The search for a given volume per atom among crystals of space group I-42m

The question considered here is which of 14 crystals of space group I-42m reaches a volume per atom of 28.062 Å³ to within 0.700 Å³. Calculations in the chgnet package with CHGNet 0.3.0 address it, candidate by candidate.

The table below gives the mean atomic mass of the candidates, known before the search begins.

```
candidate,mean atomic mass (u)
LaAl2FeO6,34.47
LaLuAl2O6,46.38
Cu2ZnSnS4,54.93
KScTi2O6,27.58
CdCu2SnTe4,108.58
ZnCu2GeTe4,96.94
CdCu2SnS4,60.81
Si7Ge,33.65
Hf3TiS8,69.98
CdCu2SnSe4,84.26
LaScAl2O6,33.38
ZnCu2GeSe4,72.62
LaAl2BiO6,49.78
NaScHf2O6,52.09
```

In selecting candidates, use is made of the observation, based on earlier results for crystals of space group I-42m, that a higher mean atomic mass is mostly associated with a larger volume per atom.

As the first candidate, LaScAl2O6 is calculated, yielding a volume per atom of 10.373 Å³.

To raise the result, a candidate with a higher mean atomic mass is selected, namely ZnCu2GeTe4 (96.94 u). It yields 28.013 Å³.

With this result, the crystal sought has been found, the target of 28.062 Å³ having been met after two runs.